GaInS2 (P-6m2): finding the strain along [0001] under uniaxial stress that gives the wanted minimum direct gap

At which strain along [0001] under uniaxial stress does the minimum direct gap of GaInS2 (P-6m2) reach 1.00 eV, within 0.02 eV? I answered this with LDA calculations in GPAW 26.7.0. I used structures that had already been relaxed with PBE+D3(BJ). I have -3, -1.5, 0, +1.5 and +3 % to choose from when setting up runs, and nothing in between.

I began with 0 % and got 0.82 eV. The value is below the target. To see which direction raises it, I ran +1.5 % next and got 0.92 eV. Drawing a straight line through the last two results puts the target near +2.7 %. So next is +3 %, giving 1.01 eV. The target of 1.00 eV is met within the tolerance, and the search stops.